Search over biaxial strain in the (110) plane for a target minimum direct gap in Rb2Se (antifluorite)

For Rb2Se (antifluorite), the biaxial strain in the (110) plane is adjusted until the minimum direct gap comes to 3.481 eV, within 0.006 eV. The minimum direct gap is calculated with PBE0@PBE in GPAW 26.7.0. The crystal structures were relaxed with PBE before these calculations. Runs are available only at 0, +0.8, +1.6 and +2.4 %.

The first setting is 0 %. It gives 3.604 eV. The starting setting was the most extreme one available. Its value exceeded the target. Settings on the far side do not exist, so the search moved the other way. With +1.6 %, the value is 3.521 eV. A linear estimate from the last two runs puts the target near +2.37 %. The closest setting is +2.4 %, which gives 3.477 eV. The search finished after three runs. The last result is within the tolerance.